Screening crystals that contain bromine for a given density

We search 8 crystals that contain bromine for a density of 2.04 g/cm³, within 0.10 g/cm³. Each candidate is calculated in turn with PBE in VASP. We already know the mean atomic mass of every candidate. The values are listed here.

\begin{tabular}{lrr}
\hline
candidate & structure & mean atomic mass (u) \\
\hline
H3BrO & R3m & 20 \\
KPrBr4 & P4/mmm & 83 \\
SnH2Br2 & P1 & 56 \\
Hf3Br & P-6m2 & 154 \\
HgBr3 & P6\_3/mmc & 110 \\
K4Br3 & Cmmm & 57 \\
CsBr2 & P4/nmm & 98 \\
Li6GeBr2 & P4/mmm & 30 \\
\hline
\end{tabular}

Earlier results for crystals that contain bromine show that those with a higher mean atomic mass mostly have a higher density. This guides the choice of candidate.

The search begins with KPrBr4, which gives a density of 3.98 g/cm³. Too high. The next candidate should have a lower mean atomic mass. SnH2Br2, at 56 u, gives 2.86 g/cm³. From the last two results, a linear estimate gives a mean atomic mass of about 36 u. Among the remaining crystals, Li6GeBr2 is nearest, at 30 u. The calculation gives 2.22 g/cm³. By a straight line through the last two results, the target needs a mean atomic mass of about 23 u. We pick H3BrO, whose mean atomic mass of 20 u is closest. It gives 2.10 g/cm³. This meets the target of 2.04 g/cm³, so the search ends here.